This page follows a search among 12 crystals of three elements for a maximum zone-centre phonon frequency without LO shift of 839 cm⁻¹, within 20 cm⁻¹. Each candidate gets its own PBEsol calculation in GPAW. We start from the volume per atom of each candidate, which earlier calculations provide. These values appear in the table below.

| candidate | structure | volume per atom (Å³) |
|---|---|---|
| Sn2TeSe | R-3m | 28.461 |
| GaAgSe2 | I-42d | 24.456 |
| TaSiGe2 | P-4m2 | 23.156 |
| Ba2PI | R-3m | 39.076 |
| SbPS4 | I-4 | 22.915 |
| MgAgP | half-Heusler | 18.399 |
| CdSnP2 | P3m1 | 25.216 |
| Zn3SnO4 | P3m1 | 13.153 |
| ZnTeO4 | F-43m | 25.994 |
| ZrSiSe | P4/nmm | 17.928 |
| GaCuS2 | P4/mmm | 15.419 |
| Si7SnC8 | F-43m | 11.025 |

Among crystals of three elements, a larger volume per atom mostly goes with a lower maximum zone-centre phonon frequency without LO shift, according to earlier results. This guides which candidate we try.

First comes CdSnP2, with a result of 326 cm⁻¹. The value falls short, and Si7SnC8 (volume per atom 11.025 Å³, which is smaller) comes next, giving 829 cm⁻¹. The search therefore ends with this crystal as the one we are looking for.